At what biaxial strain in the (0001) plane does the mean nearest-neighbour distance of TiSe (NiAs type) come to 2.6149 Å, within 0.0010 Å? Calculations with SevenNet-l3i5 in SevenNet 0.13.0 answer this. The available settings are limited to -2.4, -1.2, 0, +1.2 and +2.4 %.

At −2.4 %, the first calculation yields 2.5929 Å. Our current value is too low, and stretching a crystal usually moves its atoms apart. The search therefore moves to −1.2 %, which gives 2.6014 Å. The last two runs, joined by a straight line, put the target at roughly +0.7 %. At +1.2 %, the closest setting to that, the result is 2.6149 Å. This is close enough to the target, and no further runs are needed.